**Searching tantalum vacancies in crystals that contain nitrogen for a target defect formation energy**

Which of 12 tantalum vacancies in crystals that contain nitrogen has a defect formation energy of 2.91 eV, within 0.10 eV? The defect formation energy is calculated with r2SCAN in VASP for one candidate at a time. For each candidate, the maximum shift of a host atom is known from earlier calculations and is given below.

| candidate | crystal structure | defect | max. shift of a host atom (Å) |
|---|---|---|---|
| Ta2WMoN4 | P3m1 | Ta vacancy (site 2 of 2), cell of 31 atoms | 0.110 |
| Ta4NbN5 | P-6m2 | Ta vacancy (site 2 of 2), cell of 39 atoms | 0.155 |
| TaW2N3 | R32 | Ta vacancy, cell of 23 atoms | 0.069 |
| TaNb2N3 | P-6m2 | Ta vacancy, cell of 23 atoms | 0.115 |
| TaNb3N4 | Pmm2 | Ta vacancy, cell of 31 atoms | 0.130 |
| TaVN | P4/nmm | Ta vacancy, cell of 23 atoms | 0.169 |
| TaNb2CN2 | P3m1 | Ta vacancy, cell of 23 atoms | 0.135 |
| TaN | WC type | Ta vacancy, cell of 35 atoms | 0.156 |
| TiTaCN | P4/mmm | Ta vacancy, cell of 31 atoms | 0.130 |
| TaMoN2 | P6_3/mmc | Ta vacancy, cell of 31 atoms | 0.203 |
| Ta3WN4 | P-6m2 | Ta vacancy (site 1 of 2), cell of 31 atoms | 0.105 |
| Ta3CN2 | Pmm2 | Ta vacancy (site 1 of 4), cell of 23 atoms | 0.270 |

Among tantalum vacancies in crystals that contain nitrogen, a larger maximum shift of a host atom mostly goes with a higher defect formation energy, according to earlier results. The search makes use of this. Starting with the Ta vacancy in Ta3CN2, the defect formation energy is found to be 5.72 eV. The result lies above the target. The search therefore moves to the Ta vacancy in TaVN, whose maximum shift of a host atom is smaller at 0.169 Å, and obtains 2.87 eV. With this result the search for a crystal matching 2.91 eV is complete.